Among 11 crystals of space group R-3m, we seek one with an effective hole mass of 0.71 mₑ, allowing a deviation of 0.03 mₑ. Each candidate is calculated separately with PBE, using Quantum ESPRESSO. Earlier calculations give the band gap of each candidate, and these values are listed in the following table.

| candidate | band gap (eV) |
|---|---|
| Mg2Zn3O5 | 1.689 |
| Zr3Hf2O10 | 3.432 |
| Ca8ZnCdO10 | 2.582 |
| Y4GaN5 | 0.576 |
| Sc3InN4 | 0.691 |
| Mg3ZnO4 | 3.141 |
| TaCuN2 | 0.505 |
| Al4C3 | 1.323 |
| CsK3Cl4 | 4.936 |
| Mg3Zn2O5 | 2.272 |
| NaInSe2 | 0.969 |

Since earlier results for crystals of space group R-3m show that those with a larger band gap mostly also have a larger effective hole mass, the band gap served as a guide in choosing the next candidate.

The first candidate is Ca8ZnCdO10, which gives 1.20 mₑ. Being above the target, this calls for a smaller band gap. The next candidate is therefore NaInSe2, whose band gap of 0.969 eV leads to 0.62 mₑ. Drawing a straight line through the two most recent results places the target near a band gap of 1.219 eV. The nearest remaining candidate is Al4C3 (1.323 eV), which yields 0.72 mₑ. This crystal is the one that was looked for, and the search stopped here.